Searching crystals that contain tin for a wanted maximum zone-centre phonon frequency without LO shift

Here we ask which of 14 crystals that contain tin comes within 30 cm⁻¹ of a maximum zone-centre phonon frequency without LO shift of 951 cm⁻¹. Calculations with PBEsol in ABINIT 10.8.3 are run for one candidate after another.

From earlier calculations, we already know the bulk modulus of each candidate. The table below lists these values.

```
candidate         structure  bulk modulus (GPa)
LiMgAgSn              F-43m                  58
BaSnO3     cubic perovskite                 150
SiSn            zinc blende                  62
SrSnO3     cubic perovskite                 156
KSnF3      cubic perovskite                  44
Si5Sn3                P-4m2                  68
SnPb2SeS2             P-3m1                  57
LiMgRhSn              F-43m                  97
CsSnF3     cubic perovskite                  47
Cs4SnS4               P-43m                  15
KSnP                 P6_3mc                  31
SnSiO4                F-43m                 110
RbSnF3     cubic perovskite                  45
Si3SnO8                Pmmm                 259
```

Earlier results for crystals that contain tin show that those with a higher bulk modulus mostly have a higher maximum zone-centre phonon frequency without LO shift as well. We use this to guide the choice among the candidates.

1. The first candidate is SrSnO3, and its maximum zone-centre phonon frequency without LO shift comes out at 694 cm⁻¹.
2. We are too low, which points to a crystal with a higher bulk modulus. With 259 GPa, Si3SnO8 fits, and it gives 943 cm⁻¹.

This crystal matches the target of 951 cm⁻¹, so the search ends after two runs.